Which of 10 crystals with the zinc-blende structure has a minimum direct gap of 10.7 eV, to within 0.1 eV? To answer this, the minimum direct gap is calculated with HSE06 in VASP for one candidate at a time.

For each candidate, the volume per atom has been determined in earlier calculations. These values are collected below.

| candidate | volume per atom (Å³) |
|---|---|
| BN | 5.821 |
| BP | 11.533 |
| BeTe | 22.285 |
| SiGe | 21.344 |
| ZnTe | 28.990 |
| MgSe | 26.255 |
| GaSb | 28.867 |
| ZnSe | 23.121 |
| BAs | 13.568 |
| CaTe | 44.694 |

For crystals with the zinc-blende structure, earlier results suggest that a larger volume per atom usually accompanies a smaller minimum direct gap, and the candidates are chosen with this in mind.

The search begins with BeTe, whose minimum direct gap is calculated to be 4.5 eV.

Being too low, this value points to a crystal with a smaller volume per atom. BN, with 5.821 Å³, is calculated next and gives 10.7 eV.

This crystal is therefore the one sought, and the search ends.